## Screening crystals that contain phosphorus for a given Young's modulus

We searched 14 crystals that contain phosphorus for a Young's modulus of 71.76 GPa within 2.00 GPa, calculating one candidate at a time with GFN1-xTB in tblite 0.8.0.

Below are the volumes per atom of the candidates, as found in earlier calculations.

| candidate | volume per atom (Å³) |
|---|---|
| Al4As2PN (P-42m) | 18.88 |
| In6SbAsP4 (Cm) | 27.82 |
| Al4SbAsP2 (R3m) | 22.18 |
| Al5As4P (R3m) | 21.58 |
| Al5GaP6 (P31m) | 21.60 |
| GaIn6P7 (R3m) | 25.89 |
| Al5GaSbP5 (Cm) | 22.08 |
| Ga5InAs3P3 (Pm) | 23.44 |
| B4SbAsP2 (Pmm2) | 13.29 |
| AlGaInP3 (C222) | 23.14 |
| Al8AsP7 (P3m1) | 21.45 |
| Al2Ga3InAs5P (Cm) | 23.16 |
| AlGa3SbP3 (P3m1) | 23.36 |
| AlGa7SbAs5P2 (Pm) | 23.92 |

The choice is guided by earlier results for crystals that contain phosphorus: where the volume per atom is larger, the Young's modulus is mostly lower.

1. For AlGa7SbAs5P2, the first candidate, the result is 77.08 GPa.
2. Too high. Next is GaIn6P7, with the larger volume per atom of 25.89 Å³, giving 70.30 GPa.

The result is within tolerance, so this is the crystal sought, and the search ends after two runs.